**A crystal with a chosen effective hole mass from among crystals of space group Cm**

Among 13 crystals of space group Cm, we look for one whose effective hole mass comes to 0.390 mₑ within 0.050 mₑ, calculating the effective hole mass with r2SCAN in the unnamed plane-wave code for one candidate after another. As a starting point, the following table lists the band gap for each candidate, as known from earlier calculations.

```
candidate,band gap (eV)
CuAg2Se2C3SN3,2.2
Zn5HgSe2S4,1.4
InBN2,1.2
Lu3YO6,4.7
PbSb2S3O3,2.3
Y3Ga2InN6,1.7
Si2Ge3Sn,0.4
Na3Y3Se5S,2.3
Si7GeSn2,0.5
Mg4BeCdTe6,2.8
Sc2Zn2GaInO8,2.3
Al5Ga3Sb4As4,0.4
In6SbAsP4,0.5
```

In earlier results for crystals of space group Cm, the band gap and the effective hole mass have mostly risen together, so that a larger band gap points to a larger effective hole mass. This serves as a guide for the search. The search starts with Si7GeSn2, and the result is 0.173 mₑ. To raise the result, a crystal with a larger band gap is chosen, namely InBN2 at 1.2 eV, and it yields 0.409 mₑ. That agrees with 0.390 mₑ within the tolerance, so this crystal is the one we were looking for.